# Searching films that contain silicon for a wanted ionisation energy

We search 12 films that contain silicon for an ionisation energy of 5.07 eV, allowing 0.03 eV either way. One candidate at a time, the ionisation energy is calculated with PBE in Quantum ESPRESSO.

The table below gives the band gap for each candidate, taken from earlier calculations.

```
candidate	crystal structure	film	band gap (eV)
Ti2SiTe6(010)	C2/m	7.3 Å	0.445
MgSiN2(110)	I-42d	4.9 Å	1.952
Mg6SiGe2(100)	Immm	4.5 Å	0.363
Si2Ge(001)	C2/m	11.5 Å, H-capped	0.946
Si2GeC(11-20)	P3m1	7.1 Å	0.369
SiC(110)	zinc blende	12.4 Å, H-capped	1.832
SiGe5(100)	I-4m2	4.0 Å, H-capped	1.806
TiSiC2(10-10)	P6_3mc	11.2 Å	0.532
TiSiO4(010)	Cmmm	6.4 Å	1.502
SiSn2C(11-20)	P3m1	3.9 Å	0.405
SiGeSn(010)	Cm	6.3 Å, H-capped	1.283
Si2SO3(100)	–	8 Å, S at the surface	0.697
```

Among films that contain silicon, a larger band gap usually goes with a higher ionisation energy, according to earlier results. This helps us decide which candidate to try next.

We begin with Si2Ge(001), which gives 4.56 eV.

The value lies below the target, so we turn to SiGeSn(010), whose band gap of 1.283 eV is larger. It comes out at 4.75 eV.

Joining the last two results with a straight line points to a band gap of about 1.851 eV. Among the remaining crystals, SiC(110) is closest with 1.832 eV. It yields 5.08 eV.

This crystal matches the target of 5.07 eV, so the search ends after three runs.